Calculations with PET-OMat-S in UPET serve to determine the biaxial strain in the (001) plane at which TiPdSi2 (Pmn2_1) reaches a density of 6.11 g/cm³, within 0.01 g/cm³. The accessible settings are limited to -4.5, -3, -1.5 and 0 %, and no intermediate values can be run.

Starting at 0 %, the result is 6.01 g/cm³.

Physically, stretching a crystal usually lowers its density. The value so far being too low, the next run uses -1.5 % and produces 6.11 g/cm³.

Here the result falls within the tolerance, which concludes the search.